**A crystal with the wanted effective electron mass among crystals that contain cadmium**

I looked for an effective electron mass of 0.354 mₑ, within 0.020 mₑ, among 11 crystals that contain cadmium. Each candidate was calculated in turn, using r2SCAN in VASP.

These are the band gaps from earlier calculations, one per candidate.

```
candidate	band gap (eV)
Zn2Cd3HgSe6 (Cm)	0.791
MnCdS2 (P-3m1)	1.122
Cd2Si2Sb3As (C2)	0.543
CdCS3 (R-3c)	0.923
Cd7Se3S4 (R3m)	1.081
In2CdSe3S (P1)	1.546
Cd4TeSe2S (Pmm2)	0.825
CdPbTe2 (R3m)	1.180
MgHfCdGeO6 (R3)	3.692
ZnGa4CdSe8 (C2)	1.927
K6ZnCdH10 (I-42m)	4.061
```

Among crystals that contain cadmium, a larger band gap mostly goes with a larger effective electron mass. That guides the choice here.

1. The first candidate was In2CdSe3S. Its effective electron mass came out at 0.164 mₑ.
2. Too low. Next was ZnGa4CdSe8, with a larger band gap of 1.927 eV. The result was 0.167 mₑ.
3. That falls short. A crystal with a larger band gap should help, so I ran MgHfCdGeO6, whose band gap is 3.692 eV. It gave 0.352 mₑ.

This one fits, so I stopped here.